Calculations with HSE06+D3(BJ) in VASP are used to determine the strain along [11-20] under uniaxial stress at which MoS2 (P6_3/mmc) has a band gap of 1.40 eV, within 0.01 eV. For the relaxation of the structures, which was done first, r2SCAN+D3(BJ) was used. Because the runs were restricted to -1, 0, +1 and +2 %, intermediate settings are not considered here.

A first calculation is made at 0 % and gives 1.47 eV. This is above the target, and a single run does not show in which direction to move, so a second run is made at -1 %. It gives 1.48 eV. Because the last change led away from the target, the next setting, +2 %, lies on the other side. It gives 1.31 eV.

The target lies between the results at 0 % and +2 %, so the next run is made at +1 %, between the two. It gives 1.39 eV. This lies within the tolerance, and the search ends. An interpolation between the calculated points places exactly 1.40 eV at about +0.88 %.

In order of execution, the runs are summarized in the table below.

| strain (%) | band gap (eV) |
|---|---|
| 0 | 1.47 |
| -1 | 1.48 |
| 2 | 1.31 |
| 1 | 1.39 |